Determination of the strain along a shortest lattice vector under uniaxial stress at which InSe (single layer) attains a specified band gap

At which strain along a shortest lattice vector under uniaxial stress does the band gap of InSe (single layer) come to 2.746 eV, to within 0.009 eV? This is answered here by PBE0@PBE calculations using GPAW 26.7.0. All crystal structures had first been relaxed with r2SCAN before the values were calculated. Calculations are available only at the settings -0.8, 0, +0.8 and +1.6 %.

A first calculation is made at 0 %, with the result 2.864 eV. As the result is too high and a single run does not indicate the direction, a second calculation is performed at +0.8 %, yielding 2.803 eV. A straight line through the last two runs reaches the target at about +1.55 %. The nearest available setting, +1.6 %, gives 2.743 eV. The target of 2.746 eV is thus reached within the tolerance, and the search ends here.